The question is which thickness of a film with (11-20) faces brings the band gap of ZnCdHgSe3 (P3m1) to 1.73 eV, within 0.04 eV. Calculations with PBEsol in VASP 6.6.1 answer it. The available settings are limited to 4.2, 6.3, 8.4 and 10.5 Å.

Run 1 at 10.5 Å yields 0.96 eV. The first run used the setting at one end of the range, and its value came out too low. That leaves only the settings on one side, so 6.3 Å is tried next. It gives 1.26 eV.

The value moved toward the target without reaching it, so the next run goes further, to 4.2 Å. It gives 1.72 eV. This meets the target of 1.73 eV within tolerance, so no further runs are needed.